The search for a given substitution energy among indium-doped crystals

Calculations with MACE-MPA-0 in MACE are used to find, among 10 indium-doped crystals, a crystal with a substitution energy of 1.88 eV, within 0.20 eV. The candidates are treated one at a time.

Previous calculations have established the distance to the site's neighbours of each candidate. The table below presents these values.

```
candidate,crystal structure,defect,mean distance to neighbours (Å)
MgZnO2,R-3m,"In-doped, +1% biaxial strain in the (0001) plane, cell of 28 atoms",2.2100
MgCdTe2,R3m,"In-doped, −2% biaxial strain in the (0001) plane, cell of 28 atoms",2.8555
Y3TlC,Pm-3m,"In-doped, cell of 40 atoms",3.4640
GeSn5,Cm,"In-doped, cell of 24 atoms",2.8064
ZnGeO3,R-3,"In-doped, cell of 40 atoms",2.1602
PbTiO3,P4mm,"In-doped, cell of 30 atoms",2.2825
MoP,WC type,"In-doped, cell of 36 atoms",2.6132
MgGa2O4,Imma,"In-doped, cell of 28 atoms",2.1604
AuPd,R-3m,"In-doped, cell of 32 atoms",2.8922
ZrHfSi2O8,I-4,"In-doped, cell of 24 atoms",2.0469
```

In selecting candidates, use is made of the observation, based on earlier results for indium-doped crystals, that a larger distance to the site's neighbours is mostly associated with a lower substitution energy.

As the first candidate, In-doped PbTiO3 is calculated, yielding a substitution energy of 0.98 eV. This value is too low, so a crystal with a smaller distance to the site's neighbours is considered next: In-doped ZrHfSi2O8, whose distance to the site's neighbours is 2.0469 Å. It gives 5.73 eV. The straight line defined by the last two results reaches the target at a distance to the site's neighbours of approximately 2.2379 Å. The next calculation is therefore made for In-doped MgZnO2, whose distance to the site's neighbours of 2.2100 Å is closest, and gives 1.09 eV. A linear estimate from the last two results puts the target near a distance to the site's neighbours of 2.1822 Å. The closest remaining candidate is In-doped MgGa2O4 (2.1604 Å), which yields 1.19 eV. Since the result falls short of the target, the next candidate is chosen with a smaller distance to the site's neighbours. This is In-doped ZnGeO3, with a distance to the site's neighbours of 2.1602 Å, and its calculation yields 1.76 eV. As this value is within the tolerance of the target, the search is concluded, and this crystal is the one sought.